Target: a minimum optical phonon frequency of 190.0 cm⁻¹ for TiGa (P4/mmm), within 0.8 cm⁻¹. Variable: strain along [001] under uniaxial stress. Method: PBE in Quantum ESPRESSO 7.5. The available settings are limited to -2.4, -1.2, 0, +1.2 and +2.4 %.

At -1.2 % the result is 194.4 cm⁻¹.

The result exceeds the target, but one point does not fix the direction. Second run at -2.4 %: 198.3 cm⁻¹.

The last two runs, joined by a straight line, put the target near +0.2 %. The run at 0 %, the closest setting available, gives 190.3 cm⁻¹.

The result lies within tolerance. Total: three runs.